**Screening of crystals of space group P4mm for a target density**

Which of 9 crystals of space group P4mm has a density of 9.24 g/cm³ within 0.10 g/cm³? To answer this, candidates were calculated one after another using PET-OMat-S as implemented in UPET. Known values of mean atomic mass for the candidates are collected in the table below.

```
candidate   mean atomic mass (u)
MnFe2Ni8Pt                  69.3
Ru4SbP                      92.8
Ta3NbS10                    68.3
MnNi4Pd2Pt                  87.2
TiCo3Rh3Mo                  78.7
AlNiCuAg                    64.3
ScZrMnCo                    62.5
TaMoSi3Ge                   72.3
In4Ni3Sn                    94.3
```

For crystals of space group P4mm, earlier calculations indicate that the density is mostly higher where the mean atomic mass is higher. This relation informed the order in which candidates were examined.

Starting with ScZrMnCo, the calculated density is 6.48 g/cm³.

As the result falls short of the target, we turned to TiCo3Rh3Mo, whose mean atomic mass is higher (78.7 u). The calculated value is 10.10 g/cm³.

The last two results, connected by a straight line, point to a mean atomic mass of around 74.9 u. Of those remaining, TaMoSi3Ge lies nearest at 72.3 u and yields 8.23 g/cm³.

After three runs, the search was stopped without a match. On the basis of the results obtained and the rule used to guide the search, the crystal sought should have a mean atomic mass between 72.3 u and 78.7 u, but none of the untried candidates falls within this range. The closest value found was that of TiCo3Rh3Mo, at 10.10 g/cm³.